We looked for the biaxial strain in the (0001) plane at which the strain normal to the plane of YTaCu8Ag2 (R3m) comes to 1.8 %, give or take 0.2 %. All runs were done with r2SCAN in VASP. Runs exist for -2, -1, +1 and +2 % and for no other settings.

The first run, at +1 %, gives -0.8 %. The value so far is too low. Since a crystal that is stretched in a plane usually gets thinner across it, the next setting to try is -1 %, which gives 0.8 %. The last two points, joined by a straight line, hit the target at about -2.2 %. At -2 %, the nearest setting on offer, the result is 1.8 %. This is close enough to the target of 1.8 %, and the search ends after three runs.